For Ga2InAs2P (Imm2), the aim is a mean nearest-neighbour distance of 2.4210 Å, within 0.0010 Å, and the quantity to be varied is the biaxial strain in the (001) plane. The calculations were carried out at the LDA level in SIESTA 5.4.2. Calculations are, however, available only at -3, -2, -1 and 0 %, so the answer must be drawn from these settings alone.

Starting at 0 %, one obtains 2.4388 Å. −2 % is the setting taken next. The reasoning is straightforward: the value is at present too high, and stretching a crystal usually moves its atoms apart. At −2 % the calculation gives 2.4204 Å.

With the target met to within the tolerance, nothing further is required. Interpolation indicates that exactly 2.4210 Å lies at about −1.93 %.